Calculations with HSE06 in VASP, done for one candidate at a time, are used to find which of 9 crystals of space group I-42m has a formation energy of -1.43 eV/atom, within 0.04 eV/atom.

For each candidate, earlier calculations provide the mean nearest-neighbour distance:

```
candidate   mean nearest-neighbour distance (Å)
Al4CN2O                                    1.91
Ga2CdSiAs4                                 2.42
Ga2CdGeAs4                                 2.47
Ga2CdSnAs4                                 2.52
Ga2CdPbAs4                                 2.53
LiMg2GaS4                                  2.35
Al4SeCN2                                   1.99
AlGaTl2Se4                                 2.62
Li3PO4                                     1.70
```

Guiding the choice is a trend seen in earlier results for crystals of space group I-42m: a larger mean nearest-neighbour distance mostly goes with a higher formation energy.

The search begins with Ga2CdPbAs4, which gives -0.23 eV/atom. This is too high, so a crystal with a smaller mean nearest-neighbour distance comes next: Al4SeCN2, whose mean nearest-neighbour distance is 1.99 Å. It gives -0.83 eV/atom. With the value above the target, Li3PO4 is tried next for its smaller mean nearest-neighbour distance of 1.70 Å. The result is -2.54 eV/atom. A straight line through the last two results puts the target at a mean nearest-neighbour distance of about 1.89 Å. Of the candidates left, Al4CN2O comes nearest (1.91 Å), and it gives -1.43 eV/atom. That is close enough to -1.43 eV/atom, so the search stops after four runs.